### Tuning the mean nearest-neighbour distance of CsCaBr3 (cubic perovskite) by strain along [001] under uniaxial stress

The question is at which strain along [001] under uniaxial stress the mean nearest-neighbour distance of CsCaBr3 (cubic perovskite) reaches 3.0939 Å, within 0.0004 Å. It is answered by calculations with r2SCAN in VASP. At settings other than -0.5, 0, +0.5 and +1 %, no runs could be done.

Starting at 0 %, one obtains 3.0928 Å.

The current result is too low, and stretching a crystal usually moves its atoms apart. This fixes the side on which the next setting is chosen. At +0.5 % the calculation gives 3.0938 Å.

This lies within the tolerance, and the search ends after two runs.